### Matching a target Young's modulus within a set of crystals that contain aluminium

This search asks which of 14 crystals that contain aluminium reaches a Young's modulus of 363.7 GPa, with a tolerance of 10.0 GPa. The calculations use PBE in VASP and treat the candidates one by one. We can draw on earlier calculations here, since they give the formation energy of every candidate. The table that follows summarizes them.

| candidate | structure | formation energy (eV/atom) |
|---|---|---|
| Al4SbAsP2 | P-42m | -0.424 |
| Al3Sb2As | P-4m2 | -0.244 |
| MnAl | P4/mmm | -0.284 |
| GaAlAs2 | P3m1 | -0.407 |
| LuAl2 | cubic Laves | -0.486 |
| AlGaN2O8 | C2 | -0.776 |
| ScAl2InN4 | R-3m | -0.903 |
| AlCuAsBr | I2_12_12_1 | -0.301 |
| GaAlSb2 | Pmc2_1 | -0.144 |
| Sc3AlN4 | Pmmm | -1.654 |
| Ga3AlAs4 | P3m1 | -0.371 |
| Al3InSb2As2 | Pmm2 | -0.249 |
| InAlN2 | P4/mmm | -0.171 |
| GaAlN2 | R3m | -0.920 |

Earlier work on crystals that contain aluminium shows a trend that helps here, since a higher formation energy tends to come with a lower Young's modulus. Following this trend, we can pick the next candidate more sensibly.

1. Our first choice is LuAl2. Its Young's modulus turns out to be 147.4 GPa.
2. To bring the value up toward the target, we pick a crystal with a lower formation energy, namely GaAlN2 with -0.920 eV/atom. It yields 276.6 GPa.
3. Since the result is too low, the next candidate should have a lower formation energy. Sc3AlN4, at -1.654 eV/atom, gives 366.1 GPa.

That is close enough to 363.7 GPa, which makes this crystal the one we wanted. We needed three runs to find it.